**Control of the volume per atom of ScInN2 (P-4m2) through the biaxial strain in the (001) plane**

At what biaxial strain in the (001) plane does the volume per atom of ScInN2 (P-4m2) come to 14.878 Å³, within 0.010 Å³? Calculations with PBEsol in GPAW 26.7.0 provide the answer. Only a fixed set of settings could be run, namely -2, -1, 0, +1 and +2 %.

The starting point was 0 %, where the value came out as 14.760 Å³. It is known that stretching a crystal usually gives it more volume. Because the current value was too low, this pointed to +2 % as the next setting, and the run there gave 14.876 Å³. This falls within the tolerance, and the search was complete.